**How we set the volume per atom of AgGaS2 (I-42d) by changing the biaxial strain in the (110) plane**

The question was at which biaxial strain in the (110) plane the volume per atom of AgGaS2 (I-42d) would reach 21.6 Å³, within 0.1 Å³, and we answered it with PBEsol calculations in the unnamed plane-wave code. Only the settings -3, -1.5, 0, +1.5 and +3 % are admissible for the calculations.

To begin with we ran at 0 %, and the result was 21.0 Å³. At this point the value was too low. We knew that stretching a crystal usually gives it more volume, so we moved to +1.5 %, which gave 21.3 Å³. The linear estimate from the last two runs put the target at about +3.0 %, so we went to +3 %, the nearest available setting. That gave 21.7 Å³. That was within the tolerance, so we stopped there.